### Screening crystals of space group Cm for a chosen minimum optical phonon frequency

The task is to find, among 16 crystals of space group Cm, a crystal with a minimum optical phonon frequency of 30.5 cm⁻¹, give or take 4.0 cm⁻¹. We compute the candidates one by one with PET-OMat-S in UPET.

The table lists the bulk modulus of each candidate from earlier calculations.

| candidate | bulk modulus (GPa) |
|---|---|
| FeCo3Ni | 170 |
| Ta5Nb5Ge6 | 187 |
| Co2Ni3Cu2 | 180 |
| Ge6Te5Se | 29 |
| HfCrAs4 | 121 |
| AlB5P2N4 | 112 |
| Al4Ni4CuIr | 170 |
| In5As3P2 | 52 |
| Sc2GaIn3N6 | 158 |
| Ga5As2P3 | 68 |
| Al3Ga3AsN5 | 142 |
| Al2GaIn2P5 | 71 |
| In6SbAs5 | 45 |
| Ta2MoSi5Ge | 177 |
| Al5Ga3As5N3 | 76 |
| Al2In6PN7 | 115 |

In crystals of space group Cm, a higher minimum optical phonon frequency mostly goes with a higher bulk modulus, according to earlier results. This guides the search.

We start with Ta2MoSi5Ge, which gives 113.3 cm⁻¹. Since the result is too high, the next candidate has a lower bulk modulus: In5As3P2, at 52 GPa, giving 48.9 cm⁻¹. This is too high, so we pick a crystal with a lower bulk modulus: Ge6Te5Se, at 29 GPa. It gives 34.0 cm⁻¹. That is the crystal we were after. The search ends.